The search concerns ScAlO3 (R32): which biaxial strain in the (0001) plane gives a minimum direct gap of 4.60 eV, within 0.03 eV? It is carried out with PBE in Quantum ESPRESSO 7.5. Only the settings -2, -1, 0, +1 and +2 % can be used for runs.

A first run at -1 % gives 4.54 eV. This lies below the target. For a second point, the run at 0 % gives 4.46 eV.

The last two runs, joined by a straight line, point to about -1.7 %. At -2 %, the nearest available, 4.61 eV is obtained. This is close enough to the target. The search was completed in three runs.